The biaxial strain in the (0001) plane is sought at which the in-plane stress of Si5GeSnC5 (P3m1) reaches -1.87 GPa, within 0.30 GPa. This is answered by calculations with PBE in VASP. No settings other than -1, -0.5, +0.5 and +1 % can be used for the runs.

The search is started at +1 %. The result is 2.79 GPa. +0.5 % is chosen next. The reason is that the current value is too high and more stretching needs more tensile stress. The run at +0.5 % gives 1.35 GPa. The target is placed at about -0.62 % by a straight line through the last two runs. The run at -0.5 %, the nearest setting, gives -1.77 GPa. The tolerance is met, so no further runs are needed.